Our task is to find a crystal. It should have a maximum zone-centre phonon frequency without LO shift of 295 cm⁻¹, within 20 cm⁻¹. The candidates are 9 crystals of space group P4mm that contain lead, and we calculate them one by one with PET-OMat-S in UPET.

The next table shows one known value per candidate. It is the mean nearest-neighbour distance, taken from earlier calculations.

```
candidate    mean nearest-neighbour distance (Å)
Mn2Al2GaPb                                2.6136
Zn2PbAsP                                  2.6111
PbTiO3                                    1.9951
Na2Al2SiPb                                2.8457
IrRuGePb                                  2.7050
Cu2PbAsP                                  2.5279
ZrTiPb2O6                                 2.0494
Be3Pb3Se4S2                               2.3542
Cd3Pb3Se4S2                               2.8062
```

We can use earlier results for crystals of space group P4mm that contain lead. In these, a larger mean nearest-neighbour distance usually comes with a lower maximum zone-centre phonon frequency without LO shift. So the mean nearest-neighbour distance helps us choose.

Let us begin with IrRuGePb. Its maximum zone-centre phonon frequency without LO shift is 215 cm⁻¹. The target is higher than this. We move to a crystal with a smaller mean nearest-neighbour distance. That is Mn2Al2GaPb, at 2.6136 Å. The result is 314 cm⁻¹. That is a match. The crystal meets the target of 295 cm⁻¹, and the search ends after two runs.